Determination of the biaxial strain in the (010) plane at which TaVO5 (P2_1/m) attains a prescribed density

At which biaxial strain in the (010) plane does the density of TaVO5 (P2_1/m) come to 5.628 g/cm³, within 0.020 g/cm³? Calculations with r2SCAN, carried out in VASP 6.6.1, are used to answer this. Only the settings -3, -1.5, 0, +1.5 and +3 % are available for the runs.

The first run, at -3 %, gives 5.953 g/cm³. The current value is too high. It is known that stretching a crystal usually lowers its density, so the search continues with 0 %, which yields 5.733 g/cm³. Taking the last two runs and assuming a straight line, the target is expected near +1.4 %. The nearest possible setting is +1.5 %, and it gives 5.624 g/cm³. The target is thus met within the tolerance, and the search concludes after three runs.